Goal: find the pressure at which the mean nearest-neighbour distance of Ga3As2P (P3m1) reaches 2.4453 Å, within 0.0030 Å. Calculations with GFN1-xTB in tblite 0.8.0. Only 0, 2, 4 and 6 GPa are open for calculation.

First run at 0 GPa gives 2.4713 Å. As pressure usually brings the atoms closer together, a value that is too high calls for a step toward 4 GPa. That run gives 2.4233 Å. A straight line through the last two runs reaches the target near 2.2 GPa. Nearest available setting 2 GPa gives 2.4450 Å. The target is met within tolerance after three runs. No further runs.